Candidate search by mean nearest-neighbour distance across crystals of space group R-3m

To find which of 12 crystals of space group R-3m reaches a mean nearest-neighbour distance of 2.7242 Å (within 0.0400 Å), candidates were run one by one with SCAN in VASP. The mean atomic mass of every candidate is already known and is listed below.

```
candidate   mean atomic mass (u)
LaIr3                     178.89
NaYF4                      31.31
Sc2PSe                     49.96
Zr2TiNb2N5                 48.62
SnPbTe2                   145.28
Sc2GeS                     48.65
Al2Ni5Pt                   67.81
Sc2GeSe                    60.38
CaCN2                      20.03
PbSnS2                     97.51
CuScO2                     35.12
HfTiC2                     62.59
```

Among crystals of space group R-3m, a higher mean atomic mass has mostly gone with a larger mean nearest-neighbour distance in earlier results, and the search uses this as a guide.

Sc2GeS was calculated first and gives 2.6824 Å.

The value is below target. A higher mean atomic mass should help, so Sc2PSe (mean atomic mass 49.96 u) was run next and gives 2.6524 Å.

The result for Sc2PSe moved away from the target, against the rule of thumb, so mean atomic mass is not all that counts. The search continues. Next, Sc2GeSe, picked for its higher mean atomic mass of 60.38 u because the last value was too low. It returns 2.7236 Å.

Since this crystal fits, the search stops after three runs.